A target substitution energy among mercury-doped crystals

The task is to find which of 11 mercury-doped crystals has a substitution energy of 1.529 eV, within 0.200 eV. The substitution energy is calculated for one candidate at a time with r2SCAN in VASP. Earlier calculations provide the distance to the site's neighbours for the candidates as follows.

| candidate | crystal structure | defect | mean distance to neighbours (Å) |
|---|---|---|---|
| YScInN3 | P3m1 | Hg-doped, cell of 24 atoms | 2.441 |
| Cu3PTe4 | I-42m | Hg-doped, cell of 32 atoms | 2.832 |
| InAuSb2 | P3m1 | Hg-doped, cell of 36 atoms | 2.872 |
| AlIn2N3 | P3m1 | Hg-doped, cell of 24 atoms | 2.309 |
| AlAgTe2 | I-42d | Hg-doped, cell of 32 atoms | 2.816 |
| BP | zinc blende | Hg-doped, cell of 54 atoms | 2.306 |
| In4Sb3As | P-43m | Hg-doped, cell of 32 atoms | 2.769 |
| TiAl2 | I4_1/amd | Hg-doped, cell of 24 atoms | 2.851 |
| GaSb | zinc blende | Hg-doped, cell of 32 atoms | 2.753 |
| Li2CdPb | Heusler | Hg-doped, cell of 32 atoms | 2.897 |
| CdSe | zinc blende | Hg-doped, cell of 32 atoms | 2.680 |

Among mercury-doped crystals, a larger distance to the site's neighbours mostly goes with a lower substitution energy, according to earlier results. This guides the choice of candidates. First calculated is Hg-doped TiAl2. Its substitution energy comes out as 0.961 eV. The result is too low, so the next candidate has a smaller distance to the site's neighbours: Hg-doped AlAgTe2, with 2.816 Å. It gives 1.659 eV. The result is close enough to the target, and the search stops at this crystal.